Among 17 films that contain molybdenum, we look for one with a density of states near the Fermi level of 0.810 states/eV per atom, to within 0.040 states/eV per atom. Calculations use PBEsol in the unnamed plane-wave code, one candidate per run.

We start from the mean nearest-neighbour distance of each candidate, known from earlier calculations:

\begin{tabular}{lrrr}
\hline
candidate & crystal structure & film & mean nearest-neighbour distance (Å) \\
\hline
W6Mo(110) & C2/m & 4.3 Å & 2.4930 \\
Ti3Mo3C2N4(10-10) & – & 7 Å, C at the surface & 2.0709 \\
TaWMo3(010) & Cm & 8.9 Å & 2.6548 \\
WMoSi4(110) & Imma & 7.8 Å & 2.4625 \\
Mo6C5(110) & C2/m & 4.4 Å & 2.0154 \\
TaWMo2(110) & Heusler & 4.5 Å & 2.5804 \\
Ag2Mo3(100) & C2/m & 20.4 Å & 2.5542 \\
TiCoMo(010) & Ima2 & 8.8 Å & 2.4339 \\
W3Mo2(010) & Fmmm & 4.5 Å & 2.5699 \\
VMoN2(10-10) & P-3m1 & 9.6 Å & 2.0219 \\
W2MoSi6(100) & C2/m & 7.8 Å & 2.5340 \\
Al3Ru4Mo(100) & I4/mmm & 6.4 Å & 2.5519 \\
MoGeC2(11-20) & P3m1 & 8.0 Å & 1.9373 \\
NbAlMo(11-20) & P3m1 & 11.3 Å & 2.6512 \\
TiMo(100) & Cmmm & 4.7 Å & 2.5501 \\
Ti3MoSi2C6(100) & C2 & 14.5 Å & 1.9070 \\
TaMoO4(100) & Cmmm & 10.4 Å & 1.9598 \\
\hline
\end{tabular}

For films that contain molybdenum, earlier results show that the density of states near the Fermi level is mostly higher where the mean nearest-neighbour distance is larger. We let this guide the search.

The calculation for W2MoSi6(100), our first candidate, gives a density of states near the Fermi level of 0.606 states/eV per atom. That's too low, so next is a crystal with a larger mean nearest-neighbour distance: TaWMo3(010), at 2.6548 Å. It gives 0.783 states/eV per atom. This crystal meets the target, and the search ends after two runs.